Calculations at the r2SCAN level in VASP are used here to find at which pressure the change in volume per atom of TaNb3AsP3 (Cm) equals -8.426 %, within 0.300 %. Runs are possible only at the following settings: 5, 10, 15 and 20 GPa.

The first run, at 10 GPa, gives -4.623 %.

That is too high, and one run does not show which way to go, so a second run follows at 15 GPa. It gives -6.581 %.

A straight line through the last two runs reaches the target at about 19.7 GPa. The nearest available setting is 20 GPa, which gives -8.361 %.

The search is complete after three runs, since the value meets the tolerance.